## Step by step: setting the mean nearest-neighbour distance of MoP (WC type) with the biaxial strain in the (0001) plane

We look for the biaxial strain in the (0001) plane at which MoP (WC type) has a mean nearest-neighbour distance of 2.442 Å. A result within 0.001 Å of this counts as a match. All runs use r2SCAN in VASP 6.6.1. To answer this, we work with a short list of settings: -1.5, -1, -0.5 and 0 %. No other settings can be used for the runs.

Our first calculation is at 0 %, and the result is 2.453 Å. Let us use what we know from physics. The current value is too high, and stretching a crystal usually moves its atoms apart. That points us toward -1 %, and the calculation gives 2.445 Å. A linear estimate from the last two runs puts the target at about -1.37 %. The nearest setting we can use is -1.5 %, which gives 2.441 Å. That result lies within the tolerance, and we can stop here. The search took three runs.